**Searching films that contain lithium for a target ionisation energy**

Among 11 films that contain lithium, I want one whose ionisation energy is 4.245 eV, within 0.100 eV. I run PBE in GPAW, one candidate after another. I relaxed all crystal structures with PBEsol before these calculations.

Each candidate's band gap, taken from earlier calculations, is shown below.

```
candidate       crystal structure                     film  band gap (eV)
Li2GeO3(100)               Cmc2_1                    4.8 Å           3.76
Li3Sb(110)                  Fm-3m                    4.6 Å           0.53
LiScTe2(11-20)                R3m                    4.6 Å           1.70
LiAgCl2(11-20)               R-3m                    7.4 Å           2.59
Li3Cu2I5(001)                   –  15 Å, Cu at the surface           0.43
LiNbO3(11-20)                 R3c                   10.3 Å           2.98
LiCrPBr(11-20)               P3m1                    7.0 Å           0.24
LiTaO3(11-20)                 R3c                    7.7 Å           3.11
LiF(110)                rock salt                   21.3 Å           6.11
LiZnPS4(100)                  I-4                    5.7 Å           2.74
Li2AgCl3(010)                Immm                    5.2 Å           3.14
```

Among films that contain lithium, a larger band gap has mostly gone with a higher ionisation energy in earlier results. This guides my choice.

Starting with Li2AgCl3(010): 5.782 eV. Too high. Moving to a smaller band gap, the next choice is Li3Cu2I5(001) (0.43 eV), which yields 4.304 eV. This crystal meets the target. Done after two runs.